The question is simple: for which pressure does the volume per atom of Mg2SiSnN4 (C2) come to 11.81 Å³, within a margin of 0.06 Å³? Calculations with PBE in VASP supply the answer. The calculations can only be run at a fixed set of settings, however: 0, 4, 8, 12 and 16 GPa.

A first calculation at 16 GPa comes out at 11.36 Å³. Because pressure lowers the volume per atom, a value that is too low points towards 8 GPa. Running that setting yields 11.85 Å³.

This falls within the tolerance of the target, and the search ends after two runs. Exactly 11.81 Å³ would come at roughly 8.65 GPa, to judge by interpolating between the runs.